Target: a mean nearest-neighbour distance of 1.915 Å for AlAgO2 (Pna2_1), with a tolerance of 0.001 Å. The setting to vary is the biaxial strain in the (010) plane, and the calculations use WC in SIESTA 5.4.2. We can only run the calculations at -2.4, -1.2, 0, +1.2 and +2.4 %.

The search opens with a run at −2.4 %, which gives 1.905 Å.

So far the result is too low. We know that stretching a crystal usually moves its atoms apart, so the next run uses −1.2 %. It gives 1.906 Å.

The step helped but was too small. A run further along, at +1.2 %, gives 1.911 Å.

Following a straight line through the two latest results, the target should lie near +3.1 %. The run at +2.4 %, the nearest setting, gives 1.915 Å.

That is within the tolerance, and the search ends after four runs.